Which of 12 films that contain bromine has an electron affinity of 2.75 eV, within 0.10 eV? The electron affinity is calculated with r2SCAN in GPAW 26.7.0 for one candidate at a time.

For each candidate, the band gap is known from earlier calculations and is given below.

\begin{tabular}{lrrr}
\hline
candidate & crystal structure & film & band gap (eV) \\
\hline
BaBr2(001) & Pnma & 9.9 Å & 5.23 \\
SrBrF(100) & P4/nmm & 10.4 Å & 4.92 \\
Cs2MgCdBr6(10-10) & P-3m1 & 6.6 Å & 4.19 \\
Rb2CuBr2Cl2(001) & Cmce & 10.7 Å & 0.81 \\
CaBrCl(110) & P2/m & 14.2 Å & 5.14 \\
Si2Ge2Br(0001) & – & 13 Å, H-capped, Br at the surface & 0.68 \\
NaBr(110) & rock salt & 8.4 Å & 4.46 \\
AgBr(001) & rock salt & 14.2 Å & 1.34 \\
Cs2SeBr6(111) & Fm-3m & 18.5 Å & 2.19 \\
Rb2SnBr6(111) & Fm-3m & 18.4 Å & 1.83 \\
Mg4PBr5(10-10) & P-62m & 6.8 Å & 3.16 \\
CdBiS2Br(010) & C2/m & 8.0 Å & 2.27 \\
\hline
\end{tabular}

For films that contain bromine, earlier results indicate that the band gap and the electron affinity mostly move in opposite directions: a larger band gap tends to accompany a smaller value of electron affinity. The choice of candidates follows this. Starting with CdBiS2Br(010), the electron affinity is found to be 4.12 eV. This result is too high, so the next candidate has a larger band gap: Cs2MgCdBr6(10-10), with 4.19 eV. It gives 1.89 eV. From a linear estimate, the target corresponds to a band gap of about 3.45 eV. The search continues with Mg4PBr5(10-10), whose band gap of 3.16 eV is nearest, and obtains 2.79 eV. With this result the search for a crystal matching 2.75 eV is complete.